Which of these 8 crystals that contain scandium has an effective hole mass of 5.84 mₑ, within 0.02 mₑ? The effective hole mass is calculated with PBE in VASP, one candidate at a time. Before these calculations, all structures had been relaxed with PBEsol. The table below lists the band gap of each candidate, as found in earlier calculations.

| candidate | structure | band gap (eV) |
|---|---|---|
| Sc3Ga2InN6 | Cm | 1.270 |
| Sc2AlN3 | P-3m1 | 0.361 |
| BaSc2Si2O8 | P-3 | 4.647 |
| Li2ScInO4 | I-4m2 | 3.064 |
| YSc2GaN4 | I-4m2 | 0.609 |
| YSc2InN4 | Cmme | 0.730 |
| YSc2In2N5 | R3m | 0.739 |
| Y3ScGa4In4N12 | P3m1 | 1.283 |

Earlier results for crystals that contain scandium show that those with a larger band gap mostly have a larger effective hole mass. This helps decide which candidate to try next.

The first candidate is YSc2In2N5, with an effective hole mass of 0.42 mₑ. The result is below the target, so the next candidate should have a larger band gap. BaSc2Si2O8, with 4.647 eV, comes out at 5.83 mₑ. So this is the crystal we were looking for.